## Finding the pressure that gives LaS (rock salt) a chosen maximum zone-centre phonon frequency without LO shift

At which pressure does the maximum zone-centre phonon frequency without LO shift of LaS (rock salt) come to 287.4 cm⁻¹? The tolerance is 1.0 cm⁻¹. To answer this, I ran PBEsol calculations in Quantum ESPRESSO. The calculations can only be done at 0, 2, 4 and 6 GPa.

The first run, at 0 GPa, gives 268.2 cm⁻¹. The first result, taken at the outermost setting, was under the target. The search can only move one way from there, so 4 GPa followed, giving 287.9 cm⁻¹. The target of 287.4 cm⁻¹ is met within the tolerance. The search took two runs.